Selecting among crystals of four elements by effective electron mass

Among 13 crystals of four elements, one is to be found whose effective electron mass equals 0.22 mₑ within a tolerance of 0.03 mₑ. The candidates are calculated one after another, with r2SCAN in VASP. Earlier calculations give the band gap of the candidates, which is tabulated below.

| candidate | structure | band gap (eV) |
|---|---|---|
| Cd4P6ICl | C2 | 1.5 |
| KTi2BiO6 | Fm-3m | 1.9 |
| Cs3Mg3BrCl8 | Cm | 5.5 |
| K6TaNbSe8 | R3 | 2.2 |
| AlGa2In2Sb5 | C222 | 0.4 |
| GaIn3Cd2S8 | C2 | 1.4 |
| LiSn2BiO6 | R3 | 2.6 |
| Sc3Ga2InN6 | C2 | 2.0 |
| Rb2KAsCl6 | Fm-3m | 3.7 |
| ScAlCd4O7 | P6_3/mmc | 0.7 |
| ZrHfGe2O8 | Amm2 | 1.6 |
| CsCdP3O6 | R3 | 3.7 |
| KSn2BiO6 | Fm-3m | 1.6 |

Earlier results for crystals of four elements show a tendency for a larger band gap to go with a larger effective electron mass, and this tendency guides the search.

The first candidate chosen is Cd4P6ICl. Its effective electron mass is calculated as 0.33 mₑ. Since the result exceeds the target, the next candidate should have a smaller band gap. GaIn3Cd2S8 is chosen (1.4 eV), and 0.23 mₑ is obtained. Since the target of 0.22 mₑ is met within the tolerance, this crystal is taken as the answer.